We want to find the strain along [010] under uniaxial stress at which Si3GeSn2 (Imm2) has a mean nearest-neighbour distance of 2.5102 Å, give or take 0.0004 Å. The runs use GFN1-xTB in tblite. For this question the available settings are -2, -1, 0, +1 and +2 %. Intermediate values cannot be run.

The search begins at 0 %, with a result of 2.5082 Å. The result so far is too low, and stretching a crystal usually moves its atoms apart. On that basis the search continues with +2 %, which returns 2.5122 Å. Following a straight line through the last two runs leads to roughly +1.0 %. The closest available setting, +1 %, yields 2.5103 Å. Since this is within the tolerance, we stop here.